### Finding the right biaxial strain in the (0001) plane for a chosen minimum direct gap in SiO2 (P3_121)

The question here is which biaxial strain in the (0001) plane brings the minimum direct gap of SiO2 (P3_121) to 6.02 eV, within 0.01 eV. We answer it with PBEsol calculations in the unnamed code. Runs are possible at 0, +1.2, +2.4 and +3.6 %, and at no other settings.

To begin with, a run at +1.2 % gives 5.97 eV. The value is below the target, and it is not yet clear which way the setting should change. At +3.6 % the result is 5.88 eV. Drawing a straight line through the last two results puts the target near -0.1 %. We take 0 %, the closest setting on offer, and get 6.01 eV. This meets the target of 6.02 eV within the tolerance, so no further runs are needed. In all, the search took three runs.